### Searching among crystals that contain platinum for a crystal with a chosen volume per atom

Calculations at the PBEsol level in CP2K are used here to find, one by one, which of 8 crystals that contain platinum has a volume per atom of 17.128 Å³, within 0.300 Å³.

For all candidates the mean atomic mass is known in advance, as the table shows.

| candidate | structure | mean atomic mass (u) |
|---|---|---|
| La3Pt3Bi4 | I-43d | 183.79 |
| Ti2ZnPt | P4/mmm | 89.05 |
| PtO2 | Pnnm | 75.69 |
| Li3ZnPt3Sn | Pmm2 | 98.77 |
| Ti2Pt2SeS7 | Cm | 65.77 |
| ZrPt6Si6 | P6/mmm | 110.02 |
| Co3PdPt2O6 | C2/m | 64.11 |
| PtRuSiGe | P2_1 | 99.22 |

Guiding the choice is a rule from earlier results for crystals that contain platinum: a higher mean atomic mass mostly comes with a larger volume per atom. For the first candidate, PtRuSiGe, the volume per atom comes out at 15.219 Å³. The value lies below the target. A candidate with a higher mean atomic mass is needed. ZrPt6Si6, at 110.02 u, gives 15.425 Å³. Too low. Next is La3Pt3Bi4, whose mean atomic mass of 183.79 u is higher, with a result of 26.641 Å³. With three runs completed, the search comes to an end without finding the wanted crystal. Both the results and the rule behind the search point to a mean atomic mass between 110.02 u and 183.79 u. Among the candidates not yet computed, none has a value in that interval. The best result remains ZrPt6Si6's, with 15.425 Å³.